The task is to find the pressure for which the volume per atom of Rb4CuPBr3 (P-6m2) equals 40.48 Å³, allowing 0.20 Å³. Runs are done with RPBE in SIESTA. We are restricted to 0, 0.5, 1 and 2 GPa. Any other setting cannot be run.

Starting at 0 GPa gives 43.20 Å³.

As the value is too high and pressure lowers the volume per atom, the search moves to 1 GPa. This gives 40.45 Å³.

That meets the target of 40.48 Å³ within tolerance. No further runs needed.